I looked for a volume per atom of 16.82 Å³, within 0.60 Å³, among 9 crystals that contain bismuth. Each candidate was calculated in turn, using MS2 in VASP 6.6.1.

The table lists the mean atomic mass of each candidate. These values were known beforehand.

| candidate | structure | mean atomic mass (u) |
|---|---|---|
| CuBiCl4 | R-3m | 69 |
| AgBiTe2 | P4/mmm | 143 |
| AgBiTe2 | R-3m | 143 |
| SrBi2O6 | P-31m | 67 |
| CsBiS2 | R-3m | 102 |
| Bi4Se4I3Br | Pm | 134 |
| TaNb3Bi4 | Pmm2 | 162 |
| BiSeBr | Pnma | 123 |
| CuBiH4 | R-3m | 46 |

Earlier results for crystals that contain bismuth show that those with a higher mean atomic mass mostly have a larger volume per atom. I used that to pick the next candidate.

AgBiTe2 (P4/mmm) came first, with a result of 28.61 Å³. Too high. Next was CuBiCl4, with a lower mean atomic mass of 69 u. The result was 23.83 Å³. That is too high, so I picked a crystal with a lower mean atomic mass: CuBiH4, at 46 u. It gave 10.05 Å³. From the last two results, a linear estimate suggests a mean atomic mass of about 57 u. So I ran SrBi2O6, whose mean atomic mass of 67 u is closest. That gave 16.20 Å³. I stopped the search after four runs. We were aiming at 16.82 Å³, and the crystal did not turn up. From the results and the search rule, its mean atomic mass should be between 67 u and 69 u. There is no untried candidate in that range. The nearest result was for SrBi2O6, at 16.20 Å³.